**Share of Si replaced by Ge and the band gap of Si5SnN8 (Pm)**

For Si5SnN8 (Pm), which share of Si replaced by Ge gives a band gap of 1.55 eV, within 0.07 eV? Each run is a PBEsol calculation in the unnamed code. The set of possible settings is fixed. It consists of 0, 40, 60, 80 and 100 %.

At 60 %, the first run gives 2.18 eV. The result exceeds the target. To find the direction, a second run is made at 100 %. Result: 1.53 eV. The target was 1.55 eV. This result is within the tolerance, so the search ends.